The strain along [110] under uniaxial stress is sought at which CdSe (zinc blende) has a uniaxial stress of -0.222 GPa, with a tolerance of 0.050 GPa. Calculations with LDA in Quantum ESPRESSO 7.5 decide the question. The set of permitted settings is restricted to -1, -0.5, +0.5 and +1 %.

Run 1: at +0.5 %, result 0.241 GPa. The setting -0.5 % is chosen next, since the value so far is too high and more stretching needs more tensile stress. The calculation at -0.5 % gives -0.212 GPa. The result lies within the tolerance, so the search ends here.